**Dependence of the strain normal to the plane of ZrHf2NbN4 (P2/m) on biaxial strain in the (001) plane**

This section determines the biaxial strain in the (001) plane required for ZrHf2NbN4 (P2/m) to reach a strain normal to the plane of 3.0 % within 0.3 %. All runs were performed in SevenNet 0.13.0 at the SevenNet-0 level. Calculations are available only at -2.4, -1.2, +1.2 and +2.4 %.

Starting at −1.2 % gave 1.6 %. Because a crystal that is stretched in a plane usually gets thinner across it, a result that is too low indicates on which side the next setting lies. −2.4 % was therefore run, giving 3.0 %. This lies within the tolerance, and the search was completed.